For ScGaN2 (R-3m), the question is which share of Ga replaced by Al yields a static permittivity of 39.00 within 1.00. Calculations with PBE, carried out in VASP, provide the answer. Calculations are available only at the following settings: 0, 33.3, 66.7 and 100 %.

The first run, at 0 %, gives 52.88. A value that is too high at the very end of the range leaves only one direction open. The search accordingly moves to 66.7 %, where the result is 38.51. This meets the target of 39.00 within the tolerance, which concludes the search after two runs. An interpolation between the runs places the exact value of 39.00 near 64.4 %.